Crystals that contain selenium with a prescribed band gap

Which of 9 crystals that contain selenium reaches a band gap of 1.2 eV, within 0.1 eV? Each candidate is calculated in turn with r2SCAN in GPAW.

Earlier calculations supply the formation energy of the candidates, which the table below collects.

| candidate | structure | formation energy (eV/atom) |
|---|---|---|
| PdAsSe | P2_13 | -0.383 |
| K6NbVSe8 | R3 | -1.285 |
| Cd4TeSeS2 | C2/m | -0.594 |
| Zn5HgSe6 | Pm | -0.743 |
| CuGe2Te2Se | Imm2 | -0.056 |
| LiGaSe2 | Pna2_1 | -1.056 |
| AlAgSe2 | R3m | -0.557 |
| Mg3ZnSeS3 | Pm | -1.459 |
| Pb8TeSe6S | P2/m | -0.641 |

For crystals that contain selenium, earlier results show that a higher formation energy mostly goes with a smaller band gap, and this guides the choice. For CuGe2Te2Se, the first candidate, the band gap comes out as 0.0 eV. Since the result is too low, AlAgSe2 is taken next, with its lower formation energy of -0.557 eV/atom. It gives 0.0 eV. The result is too low, which points to a lower formation energy. The next candidate is therefore Zn5HgSe6, with a formation energy of -0.743 eV/atom, and it gives 1.2 eV. This is the crystal in question, and no further candidates need be examined.